Calculations with MACE-MPA-0, run in MACE 0.3.16, are made one candidate at a time to find which of 9 point defects in crystals that contain carbon reaches a change in volume per atom of 0.83 %, within 0.07 %.

The distance to the site's neighbours of each candidate is known from earlier calculations and is listed below.

```
candidate   crystal structure                                             defect  mean distance to neighbours (Å)
Sc2C                CdI2 type                         Lu-doped, cell of 27 atoms                             2.37
HfTiSiC                    Pm                         In-doped, cell of 32 atoms                             2.71
Si2GeC                 Pmn2_1                         Ga-doped, cell of 32 atoms                             2.03
Si2SnC3                    Cm                         Al-doped, cell of 24 atoms                             2.04
Si6GeSn2C7               P3m1                                            16.7% V                             1.99
Hf2Nb2CN3                  Pm  8.33% O, −0.75% biaxial strain in the (001) plane                             2.33
VGaC2                  P6_3mc                                           12.5% Hg                             2.23
ZrSiC2                    R3m                         Ga-doped, cell of 28 atoms                             2.24
Hf5Al2C3                 R-3m                          S-doped, cell of 30 atoms                             2.44
```

Among point defects in crystals that contain carbon, a larger distance to the site's neighbours mostly goes with a larger change in volume per atom, according to earlier results. The search uses this to choose the next candidate. We start with Si6GeSn2C7 with 16.7% V, which gives −2.13 %. This is too low, so a crystal with a larger distance to the site's neighbours is tried next: S-doped Hf5Al2C3, whose distance to the site's neighbours is 2.44 Å. It gives 1.74 %. A linear estimate based on the last two results points to a distance to the site's neighbours of about 2.33 Å, and Hf2Nb2CN3 with 8.33% O, the nearest remaining candidate at 2.33 Å, yields 0.31 %. A linear estimate from the last two results places the target near a distance to the site's neighbours of 2.37 Å. The closest remaining candidate is Lu-doped Sc2C (2.37 Å), which yields 0.85 %. This is the crystal that was sought, and no further candidates need to be checked.